Crystals that contain lanthanum screened by band gap

Target: a band gap of 0.943 eV ± 0.100 eV. Candidates: 10 crystals that contain lanthanum. Method: PBE, the unnamed code, one candidate per run. For each candidate, the volume per atom is already available from previous calculations, as follows.

```
candidate           volume per atom (Å³)
NaLaZr2O6 (P4/mmm)                 14.14
BaLaAgTeO6 (F-43m)                 15.03
LaErO3 (P3m1)                      15.13
LaY (R3m)                          34.75
La4CdS6O (P6_3mc)                  22.85
LaY2ScO6 (P3m1)                    13.84
LaZr2CuO6 (P4/mmm)                 13.98
LaInAs (I4_1md)                    28.25
LaTaP2Cl2 (R-3m)                   23.25
LaF3 (Fm-3m)                       12.63
```

Earlier results for crystals that contain lanthanum show that those with a larger volume per atom mostly have a smaller band gap. This guides the choice of candidates.

The search starts with LaInAs, which gives 0.000 eV. Since the value lies below the target, LaTaP2Cl2 is chosen for its smaller volume per atom of 23.25 Å³. Its result is 0.000 eV. This is too low, so a crystal with a smaller volume per atom is taken next: LaErO3, with 15.13 Å³. It gives 0.917 eV. The crystal sought has thus been found, and the search is complete.